The task was to set the biaxial strain in the (001) plane so that Si2Ge3Sn (I-4m2) had a mean nearest-neighbour distance of 2.433 Å, within 0.002 Å. Calculations with LDA in CP2K 2026.2 answered it. We could run the calculations at 0, +1, +2 and +3 % and at no other settings.

The search began at 0 %, which gave 2.423 Å. Stretching a crystal usually moves its atoms apart. The value so far was too low, so this fixed the side to search. We ran +2 % and obtained 2.445 Å. Fitting a straight line to the last two points gave about +0.9 %. At +1 %, the nearest available setting, the value was 2.434 Å. The result was close enough to the target of 2.433 Å. The search ended after three runs.